The question is at which biaxial strain in the (001) plane the volume per atom of Li2InPb (Heusler) reaches 20.91 Å³, within 0.03 Å³. Calculations with r2SCAN in VASP 6.6.1 answer it. The permitted settings are 0, +1, +2 and +3 %. Runs at other settings are not possible.

A first calculation at 0 % yields 20.49 Å³. It is known that stretching a crystal usually gives it more volume. The value reached so far is too low. The next run therefore uses +1 %. Its result is 20.67 Å³. A linear estimate from the last two runs puts the target near +2.3 %. The run is made at +2 %, the closest setting. The result is 20.89 Å³. This meets the target. The answer is +2 %, with a value of 20.89 Å³. The search took three runs.